The band gap of Zn2SiSnO6 (R3) depends on the biaxial strain in the (0001) plane. We look for the setting that gives 4.472 eV, within 0.030 eV. Each run uses mBJ in VASP. All structures are first relaxed with r2SCAN. Only then do we compute the values. Only a fixed set of settings is available: -2.4, -1.2, 0, +1.2 and +2.4 %.

At +1.2 % the calculation gives 4.138 eV.

The result lies too low. A single run cannot show the trend. We test -1.2 % and get 4.488 eV.

The result is within the tolerance, so no further run is needed.